This workflow looks for the strain along [010] under uniaxial stress that brings the volume per atom of Si7C (Amm2) to 17.64 Å³, allowing a deviation of 0.01 Å³, and answers the question with PET-OMat-S calculations in UPET. No runs can be made between the listed settings, which are -1, -0.5, 0, +0.5 and +1 %.

The first run, at 0 %, gives 17.59 Å³. The latest result is too low. The next setting is taken from the side indicated by the fact that stretching a crystal usually gives it more volume, so the search proceeds to +0.5 %, where the value is 17.64 Å³. The value is close enough to the target, and the workflow ends the search at this point.